## Finding a target band gap among crystals of three elements

Among 13 crystals of three elements, one with a band gap of 3.52 eV, within 0.10 eV, is sought. Calculations use r2SCAN in GPAW, for one candidate at a time. Before these calculations, the structures were relaxed with a different method, PBEsol.

The known mean atomic mass of the candidates is as follows.

| candidate | mean atomic mass (u) |
|---|---|
| BaSnO2 (P2_1/c) | 72.0 |
| ZnPbS2 (R-3m) | 84.2 |
| Al2GaN3 (P-3m1) | 27.6 |
| VGaC2 (P6_3mc) | 36.2 |
| YNbO4 (P2/c) | 41.0 |
| NbInS2 (P-6m2) | 68.0 |
| GaAl3As4 (P-43m) | 56.3 |
| LiGaS2 (Pmn2_1) | 35.2 |
| HfTiSi4 (Amm2) | 56.4 |
| GaIn3P4 (R3m) | 67.3 |
| TaNbC2 (R-3m) | 74.5 |
| GaIn3P4 (Pmm2) | 67.3 |
| Hf5GeN8 (F-43m) | 76.9 |

Earlier results for crystals of three elements show that those with a higher mean atomic mass mostly have a smaller band gap. This guides the choice of candidate.

1. We start with HfTiSi4. The calculated band gap is 0.00 eV.
2. The value falls short of the target. A lower mean atomic mass is called for. Al2GaN3 has 27.6 u and gives 3.53 eV.

This is the crystal that was looked for. The search took two runs.